### A crystal with a set band gap, chosen from crystals that contain lanthanum

Among 13 crystals that contain lanthanum, the aim is to find a crystal with a band gap of 3.395 eV, within 0.200 eV. The calculations use MS2 in VASP and treat one candidate at a time. The calculations start from structures that had been relaxed beforehand with r2SCAN. Each candidate's mean atomic mass is known beforehand and is shown in the following table.

```
candidate           mean atomic mass (u)
LaMgScO4 (Aem2)                     38.9
LaAuBiSb (Pmm2)                    166.7
La2SO2 (P-3m1)                      68.4
LaHfNO2 (Pmma)                      72.7
La2Hg3Pt3 (Amm2)                   183.1
LaY (P3m1)                         113.9
LaCuTe2 (R-3m)                     114.4
NaLaTi2O6 (P4/mmm)                  35.4
La2ScAlO6 (R-3)                     44.6
LaLuTaNbO8 (P2)                     59.6
LaYTi2O6 (P4/mmm)                   42.0
LaRhGe3 (I4mm)                      91.9
LaZrNO2 (Pmma)                      55.2
```

Since earlier results for crystals that contain lanthanum show that those with a higher mean atomic mass mostly have a smaller band gap, the mean atomic mass of each candidate offered a guide to where its band gap would lie.

1. For the first candidate, LaLuTaNbO8, the calculated band gap is 3.785 eV.
2. This is too high, so a crystal with a higher mean atomic mass is next: La2SO2, whose mean atomic mass is 68.4 u. It gives 3.281 eV.

This is the crystal sought, since its result meets the target of 3.395 eV.